**Screening crystals that contain cadmium by band gap**

Here is the search for a band gap of 1.75 eV, within 0.07 eV, among 10 crystals that contain cadmium. The band gap was calculated for one candidate at a time, with PBE0@PBE in GPAW. Bear in mind that the structures were relaxed with a different method, PBE, before these runs.

The table below lists each candidate together with its mean atomic mass, known beforehand.

| candidate | structure | mean atomic mass (u) |
|---|---|---|
| MgCdTe2 | P3m1 | 98.0 |
| MgZn2CdO4 | Amm2 | 41.4 |
| MgCdSe2 | P3m1 | 73.7 |
| CdPbTeSe | P3m1 | 131.5 |
| MgCdS2 | P3m1 | 50.2 |
| MgCdTe2 | R3m | 98.0 |
| MgCdO2 | P3m1 | 42.2 |
| Cd4TeSe3 | P-43m | 101.8 |
| Cs2CdF4 | I4/mmm | 64.9 |
| Zn2Cd2SeS3 | Fmm2 | 66.3 |

For crystals that contain cadmium, previous results suggest that where the mean atomic mass is higher, the band gap is mostly smaller. I let that guide the search.

1. For Cd4TeSe3, the first candidate, the band gap came out as 1.90 eV.
2. Being above the target, this pointed towards a higher mean atomic mass, so I took CdPbTeSe next, with a mean atomic mass of 131.5 u, and got 1.78 eV.

This crystal fits the target, so no further candidates needed checking.